## Strain along [110] under uniaxial stress as a control on the volume per atom of InP (zinc blende)

Using PET-MAD-S 1.6 in UPET 0.3.1, the strain along [110] under uniaxial stress is varied until the volume per atom of InP (zinc blende) lies within 0.01 Å³ of 25.86 Å³. The available settings were limited to -0.75, 0, +0.75 and +1.5 %.

The search begins at 0 %, with a result of 25.72 Å³. It is known that stretching a crystal usually gives it more volume. With the current value too low, this points to +1.5 %, and the result there is 25.86 Å³. This is within the tolerance, and the search ends after two runs.